# The density of Al10Ni3Rh2 (P4/mmm) as a function of the biaxial strain in the (001) plane

For Al10Ni3Rh2 (P4/mmm), the goal is a density of 4.412 g/cm³ within 0.020 g/cm³, and PBE calculations in VASP 6.6.1 are used to find the biaxial strain in the (001) plane that achieves it. Only the settings 0, +1.5, +3 and +4.5 % were available for the calculations, and any answer must be drawn from them.

Starting at 0 %, the calculation returns 4.502 g/cm³.

The value so far was too high. Because stretching a crystal usually lowers its density, the next run used +1.5 %, which gave 4.402 g/cm³.

This lies within the tolerance, so the search ends here.